The task is to find the pressure at which Pt2Si (I4/mmm) has a mean nearest-neighbour distance of 2.4291 Å, within 0.0010 Å. The runs use LDA in Quantum ESPRESSO. Only the following settings are available: 0, 2.5, 5 and 7.5 GPa.

A first calculation at 0 GPa yields 2.4459 Å. Because pressure usually brings the atoms closer together and the current value is too high, the next setting to try is 2.5 GPa. This yields 2.4375 Å.

The last two runs define a straight line. It hits the target near 5.0 GPa. The run at 5 GPa, the nearest setting, gives 2.4297 Å. That meets the tolerance, and the search stops after three runs.